# Setting the band gap of Li4I2O (single layer) by biaxial strain in its plane

For Li4I2O (single layer), the biaxial strain in its plane is sought that brings the band gap to 5.36 eV, within 0.01 eV, using HSE06 calculations in VASP. The crystal structures were relaxed beforehand with PBEsol. The accessible settings are limited to 0, +0.75, +1.5 and +2.25 %.

The first run, at 0 %, gives 5.43 eV.
The opening run, at an extreme setting, gave too high a value. That leaves settings on a single side. Next is +0.75 %, with a result of 5.39 eV.
A straight line through the last two runs reaches the target at about +1.31 %. The nearest available setting, +1.5 %, gives 5.36 eV.
That result meets the target of 5.36 eV within the tolerance. The search stops after three runs.